At what share of Se replaced by Te does the entropy at 298 K of SrSe (rock salt) reach 45.1 J/(K·mol of atoms) within 0.2 J/(K·mol of atoms)? Runs with PBEsol in VASP settle this. Calculations are available only at 0, 25, 50, 75 and 100 %, so the answer must be chosen from these settings.

The first run, at 0 %, gives 40.6 J/(K·mol of atoms). The opening run, at the outermost setting, returned a value that is too low. The remaining candidates all lie on one side of it, so 25 % follows, with a result of 42.5 J/(K·mol of atoms). From a linear estimate based on the last two runs, the target should lie near 59 %. The run at 50 %, the nearest available setting, gives 44.0 J/(K·mol of atoms). A straight line through the last two runs reaches the target near 68 %. The nearest available setting, 75 %, gives 45.2 J/(K·mol of atoms). The result is within the tolerance, which ends the search after four runs.